We're looking among 13 crystals of space group Pm-3n for one with an elastic constant C11 of 233.5 GPa, give or take 9.0 GPa. Each candidate is calculated with r2SCAN in the unnamed plane-wave code, one after the other.

We can start from what earlier calculations tell us, namely the mean nearest-neighbour distance of each candidate:

| candidate | mean nearest-neighbour distance (Å) |
|---|---|
| V3Si | 2.4076 |
| Nb3Si | 2.6242 |
| Hf3Ge | 2.7877 |
| AgMo3 | 2.5823 |
| Co3As | 2.3350 |
| Zr3Al | 2.8535 |
| Nb3Ni | 2.6097 |
| Mo3Ge | 2.5402 |
| Nb3Bi | 2.7561 |
| Mo3Si | 2.5146 |
| Ta3Si | 2.6242 |
| V3Ni | 2.3861 |
| Nb3Sb | 2.7182 |

Among crystals of space group Pm-3n, a larger mean nearest-neighbour distance has mostly gone with a lower elastic constant C11 in earlier results, so we can use the mean nearest-neighbour distance as a guide.

First we calculate Nb3Si. The result is 312.8 GPa. The value is above the target, so we move to Nb3Bi, with its larger mean nearest-neighbour distance of 2.7561 Å. It gives 307.6 GPa. Too high. We go to a larger mean nearest-neighbour distance and take Zr3Al, whose mean nearest-neighbour distance is 2.8535 Å. That gives 181.4 GPa. Fitting a straight line through the last two results gives a mean nearest-neighbour distance near 2.8133 Å. We pick Hf3Ge, at 2.7877 Å, the nearest one left, and get 237.1 GPa. Since the result is within the tolerance of the target value, this is the crystal we wanted.